### Screening of crystals that contain silicon with respect to band gap

A crystal with a band gap of 2.281 eV, within 0.200 eV, was searched for among 9 crystals that contain silicon. To this end, the band gap was computed with VASP 6.6.1, using RPBE, for one candidate at a time. Prior to these calculations, all structures were relaxed at the PBEsol level. The candidates are listed below together with their known mean atomic mass.

| candidate | structure | mean atomic mass (u) |
|---|---|---|
| Si2GeSnO8 | Pm | 31.3 |
| TiSiGeSnO8 | Imm2 | 32.9 |
| Si5Ge9 | R3m | 56.7 |
| Ti2SiC | Pmc2_1 | 34.0 |
| ZnSiAs2 | I-42d | 60.8 |
| NiPtSiGe | Pm | 88.6 |
| SiCO4 | P2 | 17.3 |
| Hf2TiVSi4 | Pmmm | 71.0 |
| Sc2Al2SiO8 | C2/m | 23.1 |

The choice of the next candidate was based on earlier results for crystals that contain silicon, according to which a higher mean atomic mass is mostly accompanied by a smaller band gap.

The first candidate was Sc2Al2SiO8, for which a band gap of 3.927 eV was obtained. The value being above the target, the next candidate was TiSiGeSnO8, which has a higher mean atomic mass (32.9 u). It gave 1.936 eV. According to a linear estimate, the target corresponded to a mean atomic mass of about 31.2 u. The next candidate was Si2GeSnO8 (31.3 u), which gave 2.404 eV. A value of 2.404 eV was found for Si2GeSnO8, which meets the target. The search thus required three runs.